Identifying crystals of space group Pnma with a target band gap

This study searches 12 crystals of space group Pnma for a band gap of 5.220 eV within 0.200 eV. Each candidate is evaluated in turn with mBJ as implemented in VASP 6.6.1. The geometries used here were obtained from earlier relaxations with PBEsol. The candidates and their known values of the mean atomic mass are given in the following table.

| candidate | mean atomic mass (u) |
|---|---|
| Ca3AsN | 42 |
| CsCSN | 48 |
| CsCNO | 44 |
| Cs3LiGe4 | 87 |
| PbZrO3 | 69 |
| Na2S | 26 |
| Rb2S | 68 |
| Ca3PN | 33 |
| Al2SiO5 | 20 |
| ScAlO3 | 24 |
| HfPtSi | 134 |
| CdSnO3 | 56 |

Among crystals of space group Pnma, previous calculations show that a higher mean atomic mass generally accompanies a smaller band gap. The selection is informed by this correlation. The initial calculation, for Al2SiO5, returns a band gap of 7.152 eV. As this exceeds the target, a crystal with a higher mean atomic mass is chosen next: CsCSN, with 48 u, which gives 5.253 eV. The target is reproduced within the tolerance, and this crystal is accordingly selected.